The task was to determine at which strain along [0001] under uniaxial stress ScInN2 (P-3m1) has a mean nearest-neighbour distance of 2.282 Å to within 0.001 Å. I answered it with PET-MAD-S 1.6 runs in UPET. The available settings are limited to -2.4, -1.2, 0, +1.2 and +2.4 %, and I have no runs at any other value.

I started at +1.2 % and obtained 2.276 Å.

So far the result is too low. It is known that stretching a crystal usually moves its atoms apart. On that basis I continued with +2.4 %, which gave 2.282 Å. The result lies within the tolerance of the target, so no further runs are needed.